**Crystals of space group R3m with a chosen transverse speed of sound**

Here we look for a crystal among 11 crystals of space group R3m with a transverse speed of sound of 2.39 km/s, within 0.08 km/s, calculating the transverse speed of sound with PBEsol in CP2K 2026.2 candidate by candidate. Below is the mean atomic mass of each candidate, known beforehand.

```
candidate  mean atomic mass (u)
InTlSeS                  107.56
CdPbTeSe                 131.55
Ge4Te3Se                  94.04
GePbTeS                  109.87
MgAlInO4                  32.87
RbClO3                    33.78
GeSe                      75.80
Si11Ge3                   37.63
KNbO3                     36.00
BiSb6As                  126.81
GeS                       52.34
```

For crystals of space group R3m, earlier results point to a simple pattern: the mean atomic mass and the transverse speed of sound tend to move in opposite directions. A higher mean atomic mass mostly means a lower transverse speed of sound, and the choice follows from that. First up is BiSb6As, with a result of 1.89 km/s. Since the result is below the target, a crystal with a lower mean atomic mass comes next. InTlSeS, at 107.56 u, gives 1.80 km/s. With InTlSeS, the result went the wrong way. The mean atomic mass alone does not decide the outcome, and the search carries on. Since the result is below the target, a crystal with a lower mean atomic mass comes next. Ge4Te3Se, at 94.04 u, gives 2.21 km/s. That is below the target. Next comes GeSe, with a lower mean atomic mass of 75.80 u, and it gives 2.40 km/s. The result falls within the tolerance, so this crystal is the answer and no more candidates need checking.